Using optB88-vdW in SIESTA, we searched for the pressure giving a volume per atom of 21.45 Å³ for Ge2SeS (Pmn2_1), to within 0.10 Å³. Only the settings 0, 1.5, 3 and 4.5 GPa were accessible to the calculations.

A first run at 0 GPa gave 23.76 Å³. The result so far was too high. It is known that pressure lowers the volume per atom, so 1.5 GPa was chosen next and gave 22.65 Å³. From a straight line through the last two points, the target lay at about 3.1 GPa. The run at 3 GPa, the nearest setting, gave 21.86 Å³. The last step went the right way but not far enough, so the next run was at 4.5 GPa. It gave 21.20 Å³. No available setting reached the target of 21.45 Å³ within the tolerance. It lay between the results for the neighbouring settings 3 GPa and 4.5 GPa, of which 4.5 GPa was closer at 21.20 Å³. Drawing a straight line between the two gave about 3.9 GPa.